The search covers 16 crystals of space group I4/mmm, and ends when a candidate with a transverse speed of sound of 1.8 km/s, within 0.1 km/s, is found. Each MACE-MPA-0 calculation is done in MACE 0.3.16. Each candidate's mean atomic mass is available beforehand and is given in the table.

\begin{tabular}{lr}
\hline
candidate & mean atomic mass (u) \\
\hline
Zr4NbN5 & 53 \\
BaRu2Bi2 & 151 \\
TaNb5Co4Cu2 & 84 \\
Zr3HfN4 & 64 \\
Rh8Mo & 102 \\
Sr4Bi2O & 112 \\
CoCu2 & 62 \\
TaNi2Si2 & 71 \\
Ni2Pd & 75 \\
Al2CoRu & 53 \\
SnPb4Se2S3 & 120 \\
Ti2Nb2C3N & 41 \\
K2La2Si3O10 & 35 \\
HfTi2N3 & 53 \\
Ti3Ru2 & 69 \\
PrPd2Sb2 & 119 \\
\hline
\end{tabular}

For crystals of space group I4/mmm, previous results suggest that the transverse speed of sound is mostly lower when the mean atomic mass is higher, and the candidates are chosen with this in mind.

The first candidate is Rh8Mo, with a transverse speed of sound of 3.5 km/s. The value is above the target. The next candidate has a higher mean atomic mass: BaRu2Bi2, at 151 u, which gives 1.8 km/s. With this result the crystal sought has been found, and the search ends.